Search over biaxial strain in the (110) plane for a chosen volume per atom of SnO2 (P4_2/mnm)

This search looks for the biaxial strain in the (110) plane at which the volume per atom of SnO2 (P4_2/mnm) equals 13.091 Å³ within 0.040 Å³. Each run is a SevenNet-l3i5 calculation in SevenNet. Only the following settings can be used for a run: -1.2, 0, +1.2 and +2.4 %.

Starting at 0 %, I get 12.611 Å³. At this point the result was too low. It is known that stretching a crystal usually gives it more volume, so the next run used +1.2 % and gave 12.854 Å³. Drawing a straight line through the last two points, I expect the target at about +2.4 %. The run at +2.4 %, the nearest setting, gives 13.101 Å³. That is within the tolerance, so the search stops here.